Which share of Si replaced by Sn gives SiGe (wurtzite) the volume per atom we want?

Using LDA in VASP, I look for the share of Si replaced by Sn at which the volume per atom of SiGe (wurtzite) equals 22.32 Å³, within 0.40 Å³. Keep in mind that the calculations cover just 0, 33.3, 50, 83.3 and 100 %. Values in between were not computed.

Starting at 0 %, I obtain 21.07 Å³.
My first run already used a setting at one end of the range, and its value came out too low. That leaves only settings on one side, so I try 33.3 % next. It gives 23.09 Å³.
The search ends without a match. The target of 22.32 Å³ lies between the results for 0 % and 33.3 %, which are neighbours, yet both miss the tolerance. I report 33.3 % as the closest, with 23.09 Å³. Interpolating linearly between the two gives about 21 %.